# Finding the pressure at which Nb3Mo3C4 (P4mm) reaches a target volume per atom

Which pressure gives Nb3Mo3C4 (P4mm) a volume per atom of 11.857 Å³? We accept results within 0.020 Å³. The calculations use UPET with PET-OMAD-S. The choice is limited to 0, 2.5, 5 and 7.5 GPa. A run at a setting in between is not possible.

We begin with 5 GPa and obtain 11.765 Å³. The last run gives a value that is too low. The next setting follows from the fact that pressure lowers the volume per atom. It is 2.5 GPa, and it gives 11.871 Å³. That is within the tolerance, so the search stops here. By interpolation, the setting for exactly 11.857 Å³ is about 2.83 GPa.